The aim is to find, among 11 crystals of space group I4/mmm that contain aluminium, one with a density of 8.07 g/cm³ ± 0.20 g/cm³. Candidates are calculated one by one with PBEsol in the unnamed code.

Known values of the mean atomic mass for all candidates:

```
candidate      mean atomic mass (u)
BaSrNbAlO6                    44.08
Al2Ni5Pd                      56.73
TiAl3                         32.20
TaAl2                         78.30
Al2Ni5Cu                      51.37
Ti2AlPt                       79.45
Ta2AlRuPb4O12                 75.54
EuAl4                         51.98
BaAl2Ga2                      66.15
TaNbAl2                       81.95
BaAl4                         49.05
```

Earlier data on crystals of space group I4/mmm that contain aluminium show a trend. A higher mean atomic mass mostly comes with a higher density.

First candidate: EuAl4. Result: 4.22 g/cm³. Too low. Next is Ti2AlPt, whose mean atomic mass is higher at 79.45 u. The result is 8.68 g/cm³. The linear estimate for the mean atomic mass is about 75.69 u. Ta2AlRuPb4O12 comes closest among the remaining candidates, at 75.54 u. Result: 10.09 g/cm³. Contrary to the rule of thumb, the result for Ta2AlRuPb4O12 moved away from the target. The mean atomic mass is not the only factor here. We go on. To bring the value down, a crystal with a lower mean atomic mass is chosen. This is Al2Ni5Pd (56.73 u), which gives 8.17 g/cm³. This crystal is the one that was looked for.